# Selecting crystals of space group Amm2 by their band gap

We sought the crystal among 14 crystals of space group Amm2 whose band gap is 2.774 eV, within 0.100 eV. The band gap was calculated for one candidate at a time with r2SCAN in VASP.

The following table reports, for each candidate, the mean nearest-neighbour distance obtained in earlier calculations.

```json
[
  {"candidate": "Zr2HfSiO8", "mean nearest-neighbour distance (Å)": 1.91},
  {"candidate": "Mn5FeSi2", "mean nearest-neighbour distance (Å)": 2.52},
  {"candidate": "La3AlO6", "mean nearest-neighbour distance (Å)": 2.11},
  {"candidate": "BaTiO3", "mean nearest-neighbour distance (Å)": 2.08},
  {"candidate": "ScTaGe2O6", "mean nearest-neighbour distance (Å)": 1.92},
  {"candidate": "ZrHfTi2O8", "mean nearest-neighbour distance (Å)": 1.98},
  {"candidate": "Ba2NbSbO6", "mean nearest-neighbour distance (Å)": 2.16},
  {"candidate": "Mg6GaCu", "mean nearest-neighbour distance (Å)": 2.94},
  {"candidate": "CsRbCu2S4", "mean nearest-neighbour distance (Å)": 2.51},
  {"candidate": "NbAlPb2O6", "mean nearest-neighbour distance (Å)": 2.04},
  {"candidate": "ZrSiGe2O6", "mean nearest-neighbour distance (Å)": 1.81},
  {"candidate": "La3GaIn2Pt3", "mean nearest-neighbour distance (Å)": 2.89},
  {"candidate": "Ba3CdO4", "mean nearest-neighbour distance (Å)": 2.47},
  {"candidate": "Pb7C", "mean nearest-neighbour distance (Å)": 2.71}
]
```

The search is guided by a trend seen in earlier results for crystals of space group Amm2. In these, a larger mean nearest-neighbour distance is mostly accompanied by a smaller band gap. We started with Zr2HfSiO8, which gave 4.120 eV. The value was too high. The next candidate, Ba2NbSbO6, has a larger mean nearest-neighbour distance of 2.16 Å, and it gave 0.000 eV. From the last two results, a linear estimate puts the target at a mean nearest-neighbour distance of roughly 1.99 Å. Among those left, ZrHfTi2O8 is nearest with 1.98 Å. It yielded 2.810 eV. It is therefore the crystal that was looked for. The search required three runs.